Finding the biaxial strain in the (001) plane that brings SiO2 (rutile) to a chosen volume per atom

We look for the biaxial strain in the (001) plane that brings the volume per atom of SiO2 (rutile) to 8.206 Å³, within 0.020 Å³, using rigid-ion Morse calculations in LAMMPS. We can compute the crystal only at -1.5, 0, +1.5 and +3 %.

Starting at 0 %, we get 8.353 Å³. So far the result is too high, and physics points the way: stretching a crystal usually gives it more volume. The search therefore tries -1.5 % and obtains 8.213 Å³. That meets the target of 8.206 Å³ within the tolerance, so no further runs are needed.